Find the pressure that brings the lattice parameter a of NaLuTi2O6 (Amm2) to 7.6620 Å within 0.0030 Å. Calculations use PBE in the unnamed code. Restrict the search to 0, 2.5, 5 and 7.5 GPa, since these are the only settings at which runs can be carried out.

We start at 0 GPa and obtain 7.7052 Å.

At present the value is too high. It is known that pressure usually shortens the lattice parameters, so the search moves to 5 GPa. This gives 7.6599 Å.

That is close enough to the target, so we stop here.

Interpolation between the runs puts the exact value of 7.6620 Å at about 4.77 GPa.